# Finding the biaxial strain in the (110) plane that gives BP (zinc blende) a set mean nearest-neighbour distance

Target: a mean nearest-neighbour distance of 1.945 Å for BP (zinc blende), within 0.001 Å. Calculations with PBEsol in VASP 6.6.1 search over biaxial strain in the (110) plane. Runs can be made at -0.75, 0, +0.75 and +1.5 % and at no other settings.

Starting at 0 % gives 1.958 Å. The value so far is too high. Since stretching a crystal usually moves its atoms apart, the next run uses −0.75 %, which gives 1.945 Å. The result lies within tolerance, and the search is complete after two runs.